# Searching among crystals that contain selenium for a given minimum direct gap

Among 11 crystals that contain selenium, the aim was to find one with a minimum direct gap of 2.607 eV, within 0.080 eV. Each candidate was calculated separately with HSE06 in VASP 6.6.1.

The following table gives the formation energy of the candidates, which had been calculated earlier.

| candidate | structure | formation energy (eV/atom) |
|---|---|---|
| Na2CdSnSe3S | Cm | −0.835 |
| CdSn4Se5 | I4/m | −0.430 |
| In2CuAsSe2 | I-4m2 | −0.514 |
| Al2Ag2TeSe3 | C2 | −0.697 |
| HgPbSe2 | P-4m2 | −0.314 |
| CaCu2Se2 | P-3m1 | −1.042 |
| MgZn3Se4 | P-4m2 | −0.999 |
| Mg2ZnCdSe4 | I-42m | −1.109 |
| LiMg2AlSe4 | I-42m | −1.330 |
| Ge4Te3Se | Cm | −0.079 |
| ZnCuAgSiSe4 | I-4 | −0.507 |

Since earlier results for crystals that contain selenium mostly paired a higher formation energy with a smaller minimum direct gap, this was used to decide which candidate to try.

The first candidate was Al2Ag2TeSe3, with a calculated minimum direct gap of 2.176 eV. The value was too low. The next candidate therefore had a lower formation energy: Na2CdSnSe3S, with −0.835 eV/atom, which gave 2.035 eV. With Na2CdSnSe3S, the value moved away from the target instead of toward it. This showed that the formation energy alone did not decide the result, and the search was continued. Since the result was below the target, I moved to a lower formation energy and took MgZn3Se4 (−0.999 eV/atom). This gave 2.599 eV. Since this was close enough to 2.607 eV, this crystal was the one looked for and the search ended after three runs.